For NbMoS4 (single layer), find the strain along the line at right angles to a shortest lattice vector under uniaxial stress that gives a mean nearest-neighbour distance of 2.4150 Å, within 0.0004 Å. Method PBEsol, program VASP. The settings are limited to 0, +1, +2 and +3 %.

Run 1, at 0 %, gives 2.4092 Å.

Stretching a crystal usually moves its atoms apart. With the value too low, this points to +1 %, which gives 2.4124 Å.

A straight line through the last two runs reaches the target near +1.8 %. The nearest available setting is +2 %, which gives 2.4147 Å.

This lies within tolerance. No further runs are needed.